The aim was to find the share of Te replaced by Se at which the density of Cd5Te4S (R3m) reached 5.645 g/cm³, within 0.004 g/cm³. This was done with Stillinger-Weber calculations in LAMMPS. Runs could be performed only at 0, 25, 62.5, 75 and 100 %.

The first run, at 25 %, gave 5.709 g/cm³. The value was too high. Since one run alone did not show which way to go, a second run followed at 75 %, giving 5.633 g/cm³. A linear estimate from the last two runs put the target at about 67 %, so the next run was made at the nearest available setting, 62.5 %. It gave 5.655 g/cm³. No setting met the tolerance. The neighbouring settings 62.5 % and 75 % bracketed the target of 5.645 g/cm³, and the nearer result came from 62.5 %, at 5.655 g/cm³. Linear interpolation between them placed the target at about 68 %.

The complete sequence of runs is summarised in the table that follows.

| share replaced (%) | density (g/cm³) |
|---|---|
| 25 | 5.709 |
| 75 | 5.633 |
| 62.5 | 5.655 |